# Screening of crystals that contain gallium for a set band gap

The aim is to find, among 13 crystals that contain gallium, one with a band gap of 0.368 eV, within 0.030 eV. Candidates are calculated one at a time with optB86b-vdW in VASP 6.6.1. The crystal structures had been relaxed with PBE+D3(BJ) before these calculations.

The mean atomic mass of each candidate is already known and is listed below.

| candidate | structure | mean atomic mass (u) |
|---|---|---|
| GaInSe2 | P3m1 | 85.6 |
| Ga2TeSe | P-3m1 | 86.5 |
| GaInSeS | P3m1 | 73.9 |
| GaAuTeS | R3m | 106.6 |
| Ga4Tl4Se5S3 | P3m1 | 99.2 |
| Ga4Te2SeS | P3m1 | 80.6 |
| GaInTeSe | Cm | 97.8 |
| Ga4Au4Se5S3 | P3m1 | 97.4 |
| GaInTeSe | P-6m2 | 97.8 |
| Ga3InSe4 | P3m1 | 80.0 |
| Ga2TeSe | R3m | 86.5 |
| Ga4Cu4Se5S3 | P3m1 | 64.0 |
| Ga3InSe2S2 | P3m1 | 68.3 |

The choice is guided by earlier results for crystals that contain gallium: those with a higher mean atomic mass mostly have a smaller band gap.

GaInSeS is the first candidate. Its band gap is 0.629 eV.

Too high. Next comes GaInSe2 (P3m1), whose mean atomic mass is higher at 85.6 u, and it gives 0.280 eV.

A straight line through the last two results puts the target at a mean atomic mass of about 82.6 u. Of those left, Ga4Te2SeS comes nearest (80.6 u), and it gives 0.442 eV.

Across three runs, the search did not find the wanted crystal. Going by the results and the guiding rule, its mean atomic mass ought to be between 80.6 u and 85.6 u. None of the untried candidates is in that range. The closest result came from Ga4Te2SeS, at 0.442 eV.